## Adjusting biaxial strain in the (100) plane to reach a target minimum direct gap in SiSe2 (Ibam)

At which biaxial strain in the (100) plane does SiSe2 (Ibam) have a minimum direct gap of 2.643 eV, to within 0.010 eV? Calculations with HSE06@PBE in GPAW 26.7.0 are used to answer this. Before these calculations, all structures were relaxed with PBE+D3(BJ). The available settings are -1.5, -0.75, 0, +0.75 and +1.5 %, and runs at settings in between are not possible.

The search begins at 0 %, which gives 2.700 eV. As the value is above the target and the direction is not yet known, a run at -0.75 % follows. The result is 2.650 eV. That is close enough to 2.643 eV, and the search stops after two runs.